# The biaxial strain in its plane at which WMoO6 (single layer) reaches a given band gap

This part of the data set asks at which biaxial strain in its plane the band gap of WMoO6 (single layer) reaches 1.80 eV, within 0.02 eV. The answer comes from calculations with r2SCAN in VASP. Before these calculations, all structures were relaxed with a different method, PBEsol. Within this data set, results can only be looked up at 0, +0.8, +1.6 and +2.4 %.

A first run is made at +0.8 %. It gives 1.85 eV. Too high so far. A second point is needed to find the direction, and the run at 0 % gives 1.73 eV. No setting meets the tolerance. The target of 1.80 eV lies between the results for 0 % and +0.8 %, which are neighbouring settings, but neither result is close enough. The closest is +0.8 %, with 1.85 eV. A straight line between the two results reaches 1.80 eV at about +0.47 %.